## Tuning the density of SnC3 (P-4m2) by strain along [001] under uniaxial stress

The question is which strain along [001] under uniaxial stress gives SnC3 (P-4m2) a density of 6.216 g/cm³, within 0.005 g/cm³. Runs at several settings with PBE in GPAW 26.7.0 answer it. For reference, the available settings are -1.6, -0.8, 0, +0.8 and +1.6 %, and no others.

At 0 %, the first calculation yields 6.193 g/cm³.
So far the result is too low, and stretching a crystal usually lowers its density. The search therefore continues with -0.8 %, and the value becomes 6.216 g/cm³.
That is close enough to the target of 6.216 g/cm³, and the search stops here.